**Pressure as a means of adjusting the volume per atom of Fe4Co3Rh (P4/mmm)**

The question was at which pressure the volume per atom of Fe4Co3Rh (P4/mmm) comes to 11.237 Å³, within 0.020 Å³. We answered it with PBEsol calculations in the unnamed code. The calculations are limited to 0, 3, 6 and 9 GPa.

At 0 GPa, the first calculation gave 11.537 Å³. So far the result is too high. It is known that pressure lowers the volume per atom. The search therefore moves to 3 GPa. There the value is 11.384 Å³. The last two runs define a straight line that meets the target at roughly 5.9 GPa. The nearest setting we could use was 6 GPa, and it gave 11.243 Å³. This meets the tolerance. In total, the search required three runs.

All runs are collected in the following table in chronological order.

| pressure (GPa) | volume per atom (Å³) |
|---|---|
| 0 | 11.537 |
| 3 | 11.384 |
| 6 | 11.243 |